Calculations with revTPSS in VASP serve to find the pressure that brings the lattice parameter a of RbPbI2Br (Pmmm) to 4.2003 Å, to within 0.0300 Å. Calculations are available only at 0, 1.5, 3 and 6 GPa, so the answer must be chosen from these settings.

Starting at 0 GPa gives 4.5936 Å. Because pressure usually shortens the lattice parameters, a value that is too high calls for a move to 1.5 GPa. That setting gives 4.3608 Å. A linear estimate places the target at about 2.5 GPa. At 3 GPa, the nearest available setting, the result is 4.1883 Å. With this result inside the tolerance, the search stops.